At which biaxial strain in the (11-20) plane does the volume per atom of In5SbP4 (R3m) reach 28.819 Å³, within 0.080 Å³? Calculations with PET-OMat-S in UPET 0.3.1 are used to find out. The accessible settings are limited to -2, -1, 0, +1 and +2 %.

At 0 %, the starting point, the result is 28.272 Å³. So far the result is too low. It is known that stretching a crystal usually gives it more volume. The search therefore moves to +1 %, which gives 28.656 Å³. The last step went the right way but not far enough. The next run, at +2 %, gives 29.039 Å³. No available setting reaches the target of 28.819 Å³ within the tolerance. It lies between the results for the neighbouring settings +1 % and +2 %. The closer of these is +1 %, which gives 28.656 Å³. By linear interpolation, the target would be reached at about +1.4 %.